### Crystals that contain chlorine: looking for a chosen elastic constant C13

This search covers 9 crystals that contain chlorine. The goal is an elastic constant C13 of 24.0 GPa within 1.0 GPa, and we calculate candidates one at a time using PET-OMat-S in UPET 0.3.1.

Below is the formation energy of each candidate, as found in earlier calculations.

```
candidate    structure  formation energy (eV/atom)
Cs2MoBr3Cl3        R3m                     -1.4845
Cd2AsCl           R-3m                     -0.4035
K3BaSe2Cl       P4/mmm                     -1.5522
CsLaCl4           R-3m                     -2.4691
CsRbCa2Cl6      P4/mmm                     -2.4358
MnCrTl2Cl6      P4/mmm                     -1.1918
NiAgAsCl           R3m                     -0.2158
BaSrPCl         P4/mmm                     -1.6531
KAgCl2           P-3m1                     -1.2908
```

Among crystals that contain chlorine, a higher formation energy has mostly gone with a higher elastic constant C13 in earlier results. We use that to guide the choice. To start, we calculate BaSrPCl and get 11.5 GPa. Too low a value calls for a higher formation energy. The candidate MnCrTl2Cl6, with -1.1918 eV/atom, is calculated next and gives 24.1 GPa. So this is the one, and no further candidates need checking.